# How to find the strain along [001] under uniaxial stress that gives ZrO2 (P4_2/nmc) a wanted minimum optical phonon frequency

Our question is simple to state: what strain along [001] under uniaxial stress brings the minimum optical phonon frequency of ZrO2 (P4_2/nmc) to 139.02 cm⁻¹, to within 2.00 cm⁻¹? Calculations with PBEsol in Quantum ESPRESSO will tell us. Runs are available at -2.4, -1.2, 0, +1.2 and +2.4 % and at no other settings.

A first calculation at −1.2 % yields 127.10 cm⁻¹.

The value is below the target, but a single run does not show the direction. A second run at −2.4 % gives 138.62 cm⁻¹.

This lies within the tolerance, so we are done.